For Cd (hcp), find the pressure that gives a density of 9.30 g/cm³, within 0.03 g/cm³. Method PBE+D4, program unnamed. Only 0, 1, 2, 3 and 4 GPa are available as settings.

Beginning at 0 GPa: 8.76 g/cm³. Value too low. Because pressure raises the density, the search moves to 1 GPa. Result: 8.91 g/cm³. By a linear estimate the target lies at about 3.6 GPa. Next run at 4 GPa, the nearest setting: 9.30 g/cm³. This lies within tolerance. No further runs are needed.